# On the strain along [001] under uniaxial stress required for a given volume per atom of HfTiSi4 (Amm2)

For HfTiSi4 (Amm2), the strain along [001] under uniaxial stress is sought at which the volume per atom comes to 14.828 Å³, within 0.010 Å³. Each run is a calculation with PBEsol in VASP 6.6.1. The set of settings at which calculations were possible is limited to -1, 0, +1 and +2 %.

Calculated at 0 %, the value is 14.918 Å³. The value obtained so far is too high. Since stretching a crystal usually gives it more volume, the next run uses −1 %, which gives 14.829 Å³. This lies within the tolerance around the target of 14.828 Å³, and the search ends after two runs.